# The in-plane stress of Bi (R-3m) as a function of biaxial strain in the (11-20) plane

For Bi (R-3m), which biaxial strain in the (11-20) plane brings the in-plane stress to 0.9 GPa, give or take 0.1 GPa? We find out by running HSE06 in the unnamed plane-wave code. In this set of calculations, runs are possible at -1.6, -0.8, +0.8 and +1.6 % and nowhere in between.

Starting at -1.6 %, we obtain -1.0 GPa. We are too low at the moment. Recall that more stretching needs more tensile stress. Following that, we try +0.8 % next, which gives 0.5 GPa. A linear estimate from the last two points puts the target near +1.44 %, so we run at +1.6 %, the closest setting, and get 0.9 GPa. That is within the tolerance, so the search ends here after three runs.